The goal is a volume per atom of 29.289 Å³, within 0.600 Å³, among 12 crystals that contain cadmium. We calculate candidates one by one with PBEsol in VASP.

For each candidate we already know the mean atomic mass, as listed below.

```
candidate,mean atomic mass (u)
Cd6Te2Se3S (P3m1),99.9
ZnCd2O3 (C2/m),56.4
Zn5CdP4 (P-42m),56.3
CdSnS2 (Pmmm),73.8
MgAlGa3CdSe8 (R3m),71.8
Cd4TeSe2S (Cm),95.9
Ga2CdSe4 (I-4),81.1
Cd2P3I (C2/c),74.1
CdCoSi2As2 (R3m),62.9
MgBeCd2S4 (P3m1),48.3
Cd2TeSe (P6_3mc),107.8
MgCd3O4 (P3m1),53.2
```

Among crystals that contain cadmium, a higher mean atomic mass mostly goes with a larger volume per atom, according to earlier results. This guides which candidate we try. We start with ZnCd2O3, which gives 11.961 Å³. Since the value is too low, we try Cd2TeSe, which has a higher mean atomic mass (107.8 u). It gives 31.167 Å³. From the last two points, a straight line gave about 102.8 u for the mean atomic mass at the target. Cd6Te2Se3S, with 99.9 u, was nearest among those left and gave 29.554 Å³. So this crystal is the one we look for, found after three runs.